Here the biaxial strain in the (001) plane serves as the setting to be tuned. The goal is a density of 1.897 g/cm³ for BeS2 (Cccm), within 0.004 g/cm³, as calculated with PBEsol in VASP. The calculations are available only at the following settings: 0, +1.5, +3 and +4.5 %.

The search begins at 0 %, which gives 1.963 g/cm³.

The value obtained so far was too high. It is known that stretching a crystal usually lowers its density. The next run therefore used +3 %, on the side this points to. It gave 1.895 g/cm³.

The target was 1.897 g/cm³, and this result lies within the tolerance. The search therefore ends.

The setting for exactly 1.897 g/cm³, interpolated between the runs, is about +2.91 %.